We sought the strain along the line at right angles to a shortest lattice vector under uniaxial stress at which the ionisation energy of MgI2 (single layer) reaches 6.358 eV, within 0.010 eV, using PBEsol calculations in VASP 6.6.1. Only the settings -1.6, -0.8, 0, +0.8 and +1.6 % are accessible in the present set of runs.

Starting from 0 %, we obtain 6.380 eV. This is too high. Since one run does not show which direction to take, a second run was made at -1.6 %, giving 6.282 eV. The target lies between the results at -1.6 % and 0 %, so -0.8 % was tried next. It gives 6.332 eV. No setting reached the target of 6.358 eV. The neighbouring settings -0.8 % and 0 % bracket it, but neither result lies within the tolerance. The closest is 0 %, with 6.380 eV, and linear interpolation between the two results places the target at about -0.37 %.